Worked exercise: finding the biaxial strain in the (010) plane that gives Si2GeSnO8 (Pm) a chosen volume per atom

Our target is a volume per atom of 9.443 Å³ for Si2GeSnO8 (Pm), with a tolerance of 0.030 Å³. The quantity to vary is the biaxial strain in the (010) plane. Calculations are done with PBE in GPAW. Runs are possible only at the settings -2, -1, 0, +1 and +2 %.

The first run is at 0 %. It gives 9.565 Å³.

Physics helps here: stretching a crystal usually gives it more volume. The current value is too high. So we move to -1 %. Its result is 9.436 Å³.

The result agrees with the target 9.443 Å³ within the tolerance. We stop after two runs.